## Solution: choosing the strain along [1-100] under uniaxial stress that gives HfNb2Mo3N6 (P3m1) its wanted transverse strain

Using PET-MAD-S 1.6 in UPET, runs at several settings of strain along [1-100] under uniaxial stress are made until the transverse strain of HfNb2Mo3N6 (P3m1) lies within 0.1 % of -0.4 %. At settings other than -3, -1.5, +1.5 and +3 %, no runs are possible.

Run one is made at +3 % and gives -0.8 %.

Next step: -1.5 %, chosen because the value is too low and a crystal that is stretched in one direction usually shrinks across it. This run gives 0.4 %.

The straight line through the last two points meets the target near +1.5 %. Next, then, is +1.5 %, with -0.4 %.

Since this lies within the tolerance of the target value, no further runs are needed.